The aim is to find the biaxial strain in the (001) plane at which Ba2HfTiO6 (P4/mmm) has a maximum zone-centre phonon frequency without LO shift of 742.1 cm⁻¹, to within 2.0 cm⁻¹. Calculations use HSE06 in the unnamed code. The choice of setting is limited to -1.5, -0.75, 0, +0.75 and +1.5 %.

First run: 0 %, giving 718.3 cm⁻¹. The value is too low, and the direction is not yet known. A run at -1.5 % gives 693.7 cm⁻¹. From a straight line through the last two points, the target lies at about +1.45 %. The run at +1.5 % gives 741.2 cm⁻¹. That is close enough to 742.1 cm⁻¹. No further runs are needed.

The full list of runs is given below, in run order.

```
strain (%)  max. phonon at Γ, no LO shift (cm⁻¹)
0                                          718.3
-1.5                                       693.7
1.5                                        741.2
```